## Finding the biaxial strain in the (0001) plane that gives SiC5 (P3m1) the wanted strain normal to the plane

For SiC5 (P3m1), the task is to tune the biaxial strain in the (0001) plane until the strain normal to the plane is 0.32 % to within 0.03 %. The calculations were done with PBEsol in VASP. We can only run at -1.5, -0.75, +0.75 and +1.5 %, which means the closest match among those is the best we can report.

The first setting tried is +1.5 %, which gives -0.29 %. The value so far is too low. Since a crystal that is stretched in a plane usually gets thinner across it, the next setting to try is -0.75 %, which gave 0.15 %.

A straight-line fit to the last two runs points to about -1.62 %. The nearest setting is -1.5 %, with a result of 0.31 %. Good enough, as it's inside the tolerance, and the search ends there.